Pressure required for a target change in volume per atom in C (diamond)

For C (diamond), runs with r2SCAN in GPAW were used to locate the pressure that gives a change in volume per atom of −2.43 % ± 0.09 %. Calculations are available only at the following settings: 3, 6, 9 and 12 GPa.

A first calculation at 3 GPa gives −0.65 %.

A value that is too high at the outermost setting leaves only one direction open. This was the outcome of the first run, and the search continued with 9 GPa, which gave −1.90 %.

From the last two points, a linear estimate puts the target at roughly 11.5 GPa. The nearest setting is 12 GPa, where the result is −2.49 %.

As the result falls within the tolerance, the search is complete.

A complete list of the runs described above follows, arranged in the order of execution.

```
pressure (GPa)  change in volume (%)
3                              −0.65
9                              −1.90
12                             −2.49
```